Determination of the pressure that sets the band gap of AgPbBrO (P4/nmm)

Target: a band gap of 0.294 eV for AgPbBrO (P4/nmm), within 0.010 eV. Variable: pressure. Method: optB88-vdW in VASP. Before these calculations, all structures had been relaxed with r2SCAN+rVV10. The available settings are restricted to 0, 1, 2, 3 and 4 GPa.

Run 1 is made at 0 GPa. Result: 0.250 eV. Because the starting setting lies at the edge of the range and its result is too low, the remaining settings all lie on one side. Of these, 2 GPa is run next and yields 0.291 eV. The value is within the tolerance. The search ends.